Screening crystals that contain lutetium by elastic constant C11

We look among 10 crystals that contain lutetium for one whose elastic constant C11 is 158 GPa, to within 5 GPa. Each candidate is calculated separately with SevenNet-0 in SevenNet 0.13.0.

Here is the mean nearest-neighbour distance of each candidate, known from earlier calculations:

| candidate | mean nearest-neighbour distance (Å) |
|---|---|
| LaLuPCl (R3m) | 2.773 |
| LuScO3 (P3m1) | 2.158 |
| LuYSc2O6 (R3) | 2.134 |
| LuY2ClO4 (P4/mmm) | 2.348 |
| LaLuYAlO6 (R3) | 2.071 |
| Lu2GaInO6 (P-6m2) | 2.071 |
| LuTaS4 (P-4m2) | 2.618 |
| LaLuAl2O6 (P-3m1) | 1.953 |
| LuNiSb (half-Heusler) | 2.715 |
| LuAl3O6 (R3) | 1.910 |

In earlier results for crystals that contain lutetium, mean nearest-neighbour distance and elastic constant C11 mostly move in opposite directions: a larger mean nearest-neighbour distance, a lower elastic constant C11. That tells us where to look.

The first run, for LuScO3, gives 259 GPa.

Since that is too high, we pick a crystal with a larger mean nearest-neighbour distance, namely LuTaS4 at 2.618 Å. It gives 157 GPa.

This is the crystal that was sought, with a value matching 158 GPa.